### Search over pressure for the target density of NaMoS3 (cubic perovskite)

The goal is the pressure that brings the density of NaMoS3 (cubic perovskite) to 3.73 g/cm³, with a tolerance of 0.01 g/cm³. The runs use LDA in VASP 6.6.1. Only the settings 0, 1.5, 3 and 6 GPa are available for runs.

At 1.5 GPa, the first calculation yields 3.59 g/cm³. The current result is too low, and pressure raises the density. The next run therefore uses 3 GPa and yields 3.64 g/cm³.

A straight line through the last two runs reaches the target at about 5.7 GPa. The nearest available setting is 6 GPa, which gives 3.73 g/cm³. With the result inside the tolerance around the target of 3.73 g/cm³, the search finishes after three runs.